The task is to identify, among 12 crystals that contain indium, one with an elastic constant C33 of 62.10 GPa within 7.00 GPa. Calculations with PET-OMAD-S in UPET 0.3.1 are carried out for one candidate at a time.

The candidates and their mean nearest-neighbour distances, as known from earlier calculations, are summarised below.

| candidate | structure | mean nearest-neighbour distance (Å) |
|---|---|---|
| ScGa2In3N6 | P3m1 | 2.04 |
| Sc2AlInN4 | R-3m | 2.19 |
| AlIn2SbAs2 | I-4m2 | 2.60 |
| Ga2In3Sb4As | R3m | 2.66 |
| AlIn6Sb7 | I-4m2 | 2.79 |
| In5Sb2P3 | I-4m2 | 2.62 |
| InAgSn | P3m1 | 2.87 |
| InAg6AuS4 | R-3 | 2.54 |
| AlInBiAs | R3m | 2.58 |
| In3As2P | P3m1 | 2.59 |
| In4AsPN2 | P-42m | 2.31 |
| AlIn4SbAs4 | I-4 | 2.57 |

Within crystals that contain indium, earlier results suggest that the elastic constant C33 is mostly lower where the mean nearest-neighbour distance is larger. The candidates are chosen with this in mind. The first candidate is AlIn2SbAs2, whose elastic constant C33 comes out as 71.24 GPa. The last result is too high, so a crystal with a larger mean nearest-neighbour distance was taken next: In5Sb2P3, with a mean nearest-neighbour distance of 2.62 Å. It gave 71.91 GPa. The result for In5Sb2P3 did not follow the rule of thumb and moved away from the target. The mean nearest-neighbour distance is therefore not the sole determinant, and the search continues. As the value is too high, the search moved to a larger mean nearest-neighbour distance, taking Ga2In3Sb4As (2.66 Å). The outcome was 87.87 GPa. The outcome for Ga2In3Sb4As departs from the rule of thumb, as it moved away from the target. This shows that mean nearest-neighbour distance alone does not decide the matter. The search goes on. As the value is too high, the search moved to a larger mean nearest-neighbour distance, taking AlIn6Sb7 (2.79 Å). The outcome was 64.71 GPa. This identifies the crystal sought, and no further candidates need to be examined.